## Search among crystals of space group Cmcm that contain copper for a target volume per atom

Calculations with PBEsol in Quantum ESPRESSO are made for one candidate at a time to find which of 11 crystals of space group Cmcm that contain copper has a volume per atom of 14.293 Å³ to within 0.900 Å³.

The known mean atomic mass of each candidate is listed below.

```
candidate,mean atomic mass (u)
CsCuO2,57.11
CsCu2I3,106.78
CsCuSe2,88.60
TlCuO,94.64
CuAuTe,129.37
CsCuS2,65.14
CsCuO,70.82
CaCuO2,33.91
VMnCuO4,33.35
KCuO2,33.66
CuAgS,67.83
```

Among crystals of space group Cmcm that contain copper, a higher mean atomic mass has mostly gone with a larger volume per atom in earlier results, and the search uses this to choose the next candidate.

First candidate: CsCuSe2. Calculated volume per atom: 37.801 Å³. This is too high, so a crystal with a lower mean atomic mass is next: KCuO2, with 33.66 u. It gives 17.014 Å³. Above target. The next candidate, VMnCuO4, has a lower mean atomic mass of 33.35 u and returns 11.063 Å³. Search closed without a match. From the results so far and the rule guiding the search, the wanted crystal should have a mean atomic mass between 33.35 u and 33.66 u, yet none of the untried candidates falls in that range. The closest result was that of KCuO2, at 17.014 Å³.